# The biaxial strain in the (0001) plane that gives MgWN2 (P6_3/mmc) a chosen volume per atom

For MgWN2 (P6_3/mmc), the volume per atom depends on biaxial strain in the (0001) plane. The aim is a value of 9.97 Å³, within 0.03 Å³. The calculations are done with MACE-MPA-0 in MACE 0.3.16. The settings at which a calculation may be performed are restricted to -1, 0, +1 and +2 %.

The search begins at 0 %. There the value is 10.04 Å³. So far the result was too high. It is known that stretching a crystal usually gives it more volume. That pointed to -1 % as the next setting. The run gave 9.87 Å³. The search ends without a match. -1 % and 0 % are neighbouring settings. Their results bracket 9.97 Å³. Both miss the tolerance. 0 % comes closest, with 10.04 Å³. Linear interpolation puts the target at about -0.4 %.